Searching among crystals that contain sulfur for a wanted formation energy

The task is to pick, from 11 crystals that contain sulfur, the one whose formation energy is -0.727 eV/atom within 0.020 eV/atom. We work through the candidates one by one, using optB86b-vdW in VASP 6.6.1.

From earlier calculations, we already know the volume per atom of each candidate. They are listed here.

\begin{tabular}{lrr}
\hline
candidate & structure & volume per atom (Å³) \\
\hline
WMoS4 & P-3m1 & 17.9 \\
CdS & wurtzite & 25.4 \\
TiSn3S8 & R-3m & 22.5 \\
Ga4TeSeS2 & P3m1 & 24.5 \\
BeS & NiAs type & 12.4 \\
Sb4Te3S3 & C2/m & 29.1 \\
Sn4PbS5 & I4/mmm & 24.7 \\
InS & NiAs type & 22.6 \\
In4TeSeS2 & P3m1 & 29.5 \\
NbWS4 & P-6m2 & 18.7 \\
BeS & P-3m1 & 15.7 \\
\hline
\end{tabular}

When we look at earlier results for crystals that contain sulfur, a larger volume per atom tends to go with a higher formation energy. That gives us a sensible way to choose. Our first calculation is for WMoS4, with a result of -1.022 eV/atom. Since the value falls short, we look for a larger volume per atom. InS has 22.6 Å³, and its result is -0.507 eV/atom. A linear estimate from the last two results suggests a volume per atom of about 20.6 Å³. Among the crystals still left, TiSn3S8 is nearest, at 22.5 Å³. Its result is -0.737 eV/atom. This lies within the tolerance, so the search ends with this crystal.